Our task is to find the strain along [010] under uniaxial stress at which GeSnO4 (Cmmm) has a transverse strain of −0.19 %, within 0.04 %. Calculations with rigid-ion Morse, run in LAMMPS 22 Jul 2025, will answer it. We can carry out runs at -3, -1.5, +1.5 and +3 % and at no other settings.

At −1.5 %, the starting point, the result is 0.21 %. So far the value is too high. Physics gives a clear hint here: a crystal that is stretched in one direction usually shrinks across it. Following that hint, we move to +3 % and obtain −0.37 %. A straight line through the last two runs reaches the target at about +1.6 %. The nearest setting available is +1.5 %, which gives −0.19 %. The search is finished, since this value is close enough to −0.19 %. It took three runs.